**Tuning the electron affinity of Al2O3 (R-3c) by thickness of a film with (0001) faces**

Exercise: at which thickness of a film with (0001) faces does the electron affinity of Al2O3 (R-3c) reach 1.75 eV, within 0.02 eV? Calculations with r2SCAN in VASP 6.6.1 answer this. The structures had been relaxed beforehand with a different method, PBEsol. Runs are possible only at 4.3, 6.5, 8.7 and 10.8 Å.

The first run, at 8.7 Å, gives 1.33 eV.

Too low. A single run does not tell the direction, so we try 10.8 Å as well and get 1.28 eV.

The last step went the wrong way, so the next run is at 6.5 Å, on the other side. It gives 1.50 eV.

Right direction, but not far enough. Going on to 4.3 Å gives 1.76 eV.

Close enough to 1.75 eV, within the tolerance. Done.

The runs are listed below in the order in which they were made.

| thickness (Å) | electron affinity (eV) |
|---|---|
| 8.7 | 1.33 |
| 10.8 | 1.28 |
| 6.5 | 1.50 |
| 4.3 | 1.76 |